Searching films that contain germanium for a given work function

Which of the 10 films that contain germanium has a work function of 3.83 eV, give or take 0.03 eV? I checked one candidate at a time with PBE calculations in the unnamed plane-wave code. For each candidate, the mean nearest-neighbour distance is known from previous calculations:

| candidate | crystal structure | film | mean nearest-neighbour distance (Å) |
|---|---|---|---|
| Hf3CoPd2Ge3(010) | Amm2 | 11.8 Å | 2.595 |
| LuNi2Ge2(100) | I4/mmm | 6.0 Å | 2.436 |
| NbFe6Ge6(10-11) | P6/mmm | 3.8 Å | 2.407 |
| TiNiGe2(110) | Pmn2_1 | 9.8 Å | 2.446 |
| GePb2(100) | I-4m2 | 9.3 Å | 2.883 |
| Mn2SiGe(001) | P2_1 | 4.6 Å | 2.409 |
| WSiGe(010) | Pmmn | 12.1 Å | 2.618 |
| SnGeSiC(11-20) | R3m | 9.4 Å | 2.070 |
| Si4Ge4SnC(100) | Imm2 | 5.7 Å | 2.264 |
| CoNiSiGe(100) | P2_1 | 13.7 Å | 2.312 |

Among films that contain germanium, a larger mean nearest-neighbour distance has mostly gone with a smaller work function in earlier results. That steered which candidate I picked next.

1. I started with SnGeSiC(11-20), which gave 4.49 eV.
2. The value was above the target. Going to a larger mean nearest-neighbour distance meant TiNiGe2(110), at 2.446 Å, which gave 4.45 eV.
3. With the result too high, GePb2(100) came next because of its larger mean nearest-neighbour distance (2.883 Å). It gave 3.83 eV.

That matches the target of 3.83 eV, so the search among the crystals ended here after three runs.